For Si3GeO8 (C2/m), the goal is a minimum direct gap of 4.035 eV, with a tolerance of 0.010 eV. The setting to vary is the pressure, and each run is a PBEsol calculation in Quantum ESPRESSO. The available runs cover 0, 2, 4 and 6 GPa and nothing in between.

A first run at 0 GPa returns 3.854 eV.

With the first run at an extreme setting already falling short, the search can move in one direction only. It continues with 4 GPa and obtains 4.034 eV. This result falls inside the tolerance, and the search stops here.